Which of these 12 crystals that contain selenium has a minimum direct gap of 0.551 eV, to within 0.050 eV? To find out, we calculate the minimum direct gap for one candidate at a time, using rSCAN in VASP. The crystal structures used here were relaxed beforehand with a different method, PBEsol.

We already know the mean atomic mass of every candidate. It is shown in the table below.

```
candidate	structure	mean atomic mass (u)
Mg3Zn2Se5	Immm	59.85
BiSbSe3	Cc	113.53
SnSeS	R3m	76.58
GeSn4Te4Se	R3m	113.68
ZnCdSe2	P3m1	83.93
Pb5Se2S3	R-3m	129.01
MgCdSeS	R3m	61.94
InTlTeSe	Ima2	131.44
ZnCd3Se4	Cm	89.81
HgPb2Te2Se	P3m1	158.19
MgZn4Se2S3	R3m	53.99
Hf4SeS7	R3m	84.78
```

Earlier calculations on crystals that contain selenium show a trend that guides our choice: crystals of this kind with a higher mean atomic mass mostly have a smaller minimum direct gap.

We begin the search with ZnCdSe2. The result is 1.248 eV.

Since the value exceeds the target, the next candidate should have a higher mean atomic mass. The calculation for Pb5Se2S3, whose mean atomic mass is 129.01 u, gives 0.520 eV.

This falls within the tolerance, so the search is complete after two runs, and this crystal is our answer.